## Which of the sheets that contain selenium has the wanted electron affinity

The task is to find a crystal with an electron affinity of 4.35 eV, within 0.05 eV, among 9 sheets that contain selenium. Each candidate is calculated separately with LDA in GPAW. Before these calculations, the structures were relaxed with PBE+D3(BJ). Previous calculations supply the band gap for all candidates. They are listed below.

```json
[
  {"candidate": "WMoSe4", "form": "single layer", "band gap (eV)": 1.497},
  {"candidate": "GaSe", "form": "turned 180°, Se over Se", "band gap (eV)": 1.492},
  {"candidate": "Y2Te2Se", "form": "parallel, Te over Te", "band gap (eV)": 0.603},
  {"candidate": "LiHf2CuSe5", "form": "2 layers", "band gap (eV)": 0.259},
  {"candidate": "TiSnSe4", "form": "2 layers", "band gap (eV)": 0.000},
  {"candidate": "Bi2Sb4Te6Se3", "form": "2 layers", "band gap (eV)": 0.445},
  {"candidate": "ZrHfSe4", "form": "2 layers", "band gap (eV)": 0.220},
  {"candidate": "Sb4Se3S3", "form": "3 layers", "band gap (eV)": 0.218},
  {"candidate": "Sb2Se3", "form": "4 layers", "band gap (eV)": 0.703}
]
```

Among sheets that contain selenium, a larger band gap has in earlier results mostly gone together with a smaller electron affinity. The search draws on this tendency.

The first candidate is ZrHfSe4. Its electron affinity comes out as 5.45 eV.

The value lies above the target. A larger band gap is called for, and GaSe, at 1.492 eV, gives 4.08 eV.

This is too low, so a crystal with a smaller band gap comes next. It is Sb2Se3, with a band gap of 0.703 eV, and it gives 4.33 eV.

This value is close enough to the target of 4.35 eV. The search among the crystals ends here.